### Crystals that contain germanium: a search by band gap

The candidates are 12 crystals that contain germanium. The goal is a band gap of 2.345 eV, within 0.200 eV. We calculate the band gap of one candidate after another, with HSE06 in the unnamed plane-wave code. The geometries used here were relaxed with another method, PBEsol. The table below gives the known mean atomic mass of each candidate.

| candidate | structure | mean atomic mass (u) |
|---|---|---|
| TiGeO4 | Pmmm | 30.7 |
| Mg2ZnGeO4 | P4mm | 31.3 |
| SiGe3 | P-4m2 | 61.5 |
| Co4SiGe3 | R3 | 60.2 |
| GaRh3Ge2 | P6/mmm | 87.3 |
| SiGeSnO6 | P1 | 35.0 |
| HfGeO4 | F-43m | 52.5 |
| Cd2Ge2Sb3P | C2 | 95.8 |
| HfGeN2 | R3m | 69.8 |
| HfSi3Ge2Sn2O16 | Pmm2 | 37.6 |
| Si7Ge | Pmm2 | 33.7 |
| Cs4GeSnCl12 | R-3m | 63.8 |

Among crystals that contain germanium, earlier results link mean atomic mass and band gap. A higher mean atomic mass mostly means a smaller band gap. We pick candidates on that basis.

The first candidate is HfGeN2. Its band gap comes out as 1.066 eV. That is too low. So a crystal with a lower mean atomic mass is next: HfGeO4, with 52.5 u. It gives 6.094 eV. A straight line through the last two results puts the target at a mean atomic mass of about 65.4 u. Of those left, Cs4GeSnCl12 comes nearest, with 63.8 u. It gives 3.708 eV. Answer: none. After three runs, the wanted mean atomic mass should fall between 63.8 u and 69.8 u. None of the remaining candidates has a mean atomic mass in that interval. The nearest result was HfGeN2's, at 1.066 eV.